For 11 crystals that contain phosphorus, the aim was to find one with a density of states near the Fermi level of 1.0 states/eV per atom, within 0.1 states/eV per atom. The density of states near the Fermi level was obtained one candidate at a time, with TPSS in Quantum ESPRESSO. Before these calculations, the structures were relaxed with r2SCAN.

For each candidate, the mean atomic mass, which was known beforehand, is given in the following table.

| candidate | mean atomic mass (u) |
|---|---|
| MoP2 (C2/m) | 52.63 |
| WP (NiAs type) | 107.41 |
| Ca2LaPC (P4mm) | 52.41 |
| BP (WC type) | 20.89 |
| BP (rock salt) | 20.89 |
| MoP (NiAs type) | 63.46 |
| WP (rock salt) | 107.41 |
| MoP2 (Cmc2_1) | 52.63 |
| TaP (rock salt) | 105.96 |
| WP (zinc blende) | 107.41 |
| WP (WC type) | 107.41 |

In the search, use was made of earlier results for crystals that contain phosphorus, which show that a higher density of states near the Fermi level is mostly found together with a higher mean atomic mass.

For MoP2 (Cmc2_1), the first candidate, the density of states near the Fermi level came out as 0.2 states/eV per atom. Too low, so the search moved to a higher mean atomic mass, choosing WP (rock salt) at 107.41 u. It gave 1.0 states/eV per atom. This crystal is therefore the one that was looked for, and the search was ended there.